### Screening crystals of space group Pmmm for a target density of states near the Fermi level

Which of 13 crystals of space group Pmmm has a density of states near the Fermi level of 0.6 states/eV per atom, within 0.1 states/eV per atom? Runs with LDA in VASP 6.6.1 test one candidate at a time. The structures used here come from a relaxation with PBEsol. That step came first. The table gives the known mean atomic mass of each candidate.

| candidate | mean atomic mass (u) |
|---|---|
| ScZrVMn | 60.52 |
| Fe3Co3Pb2C2 | 78.28 |
| Ti4CN3 | 30.69 |
| CoNiSiGe | 54.59 |
| Na6CS | 22.75 |
| CoNiPt2 | 126.95 |
| Zr2GaRh | 88.77 |
| FeNi2Pt | 92.08 |
| Ti2GaRh | 67.09 |
| VNiPt | 101.57 |
| BaSrZrNbO6 | 50.51 |
| CoNiPd2 | 82.62 |
| Fe3Co3Pt2 | 91.81 |

Earlier results for crystals of space group Pmmm show a trend. Those with a higher mean atomic mass mostly have a higher density of states near the Fermi level. This guides the choice of candidates. Start with Na6CS. The run gives 0.3 states/eV per atom. Too low. So the next candidate has a higher mean atomic mass. This is BaSrZrNbO6, at 50.51 u. Result: 0.2 states/eV per atom. BaSrZrNbO6 moved the value away from the target, against the rule of thumb. The mean atomic mass alone does not decide the result. The search continues. With the result below the target, we continue with Fe3Co3Pb2C2, whose mean atomic mass is higher at 78.28 u. It gives 0.8 states/eV per atom. A straight line through the last two results puts the target at a mean atomic mass of about 69.02 u. Of the candidates left, Ti2GaRh comes nearest with 67.09 u, and it gives 1.0 states/eV per atom. This step went away from the target, although the rule of thumb said otherwise. So the mean atomic mass does not explain everything. Ti2GaRh is set aside, and the search continues. A crystal with a lower mean atomic mass was required, since the result was too high. For CoNiSiGe, with 54.59 u, the calculation yielded 0.6 states/eV per atom. This crystal is the one sought. The search ends.